This entry finds the pressure at which the mean nearest-neighbour distance of NaCl (rock salt) reaches 2.8483 Å, within 0.0090 Å. Calculations with PBE in VASP 6.6.1 supply each value. Runs are possible at 0, 2, 4, 6 and 8 GPa only.

Starting at 2 GPa, the calculation gives 2.7767 Å. The current value is too low. It is known that pressure usually brings the atoms closer together. This points the search to 0 GPa, and the run there gives 2.8424 Å. This meets the target of 2.8483 Å within the tolerance, so no further run follows.